Among crystals that contain tungsten: a crystal with a specified mean nearest-neighbour distance

One candidate at a time, the mean nearest-neighbour distance of 9 crystals that contain tungsten is calculated with PBEsol in VASP until one comes to 1.99 Å within 0.03 Å. The candidates are listed below with their mean atomic mass, which is already known.

| candidate | mean atomic mass (u) |
|---|---|
| W3Mo2 (R-3m) | 148.68 |
| TaNbWSi6 (Fmm2) | 69.58 |
| PtIrWMo (Pmm2) | 166.77 |
| Nb4WCN4 (P3m1) | 62.35 |
| Cr2WB3 (C2/m) | 53.38 |
| NbCo6W (P4/mmm) | 78.79 |
| W4MoAs4C (P3m1) | 114.30 |
| Ta2W2MoN5 (P3m1) | 89.56 |
| Ta2WN3 (P-6) | 97.96 |

The choice is guided by earlier results for crystals that contain tungsten: where the mean atomic mass is higher, the mean nearest-neighbour distance is mostly larger too. The search starts with Ta2WN3, which gives 2.07 Å. The last result is too high, so a crystal with a lower mean atomic mass comes next: Ta2W2MoN5, at 89.56 u. It gives 2.18 Å. Against the rule of thumb, Ta2W2MoN5 lands further from the target. The mean atomic mass alone does not decide the outcome, and the search goes on. As the value is above the target, Nb4WCN4 is chosen next for its lower mean atomic mass of 62.35 u. It yields 2.19 Å. The rule of thumb fails for Nb4WCN4, whose result lies further from the target. The mean atomic mass is not the only factor. The search goes on. As the value is above the target, Cr2WB3 is chosen next for its lower mean atomic mass of 53.38 u. It yields 1.98 Å. Close enough to 1.99 Å, so this crystal is the one looked for.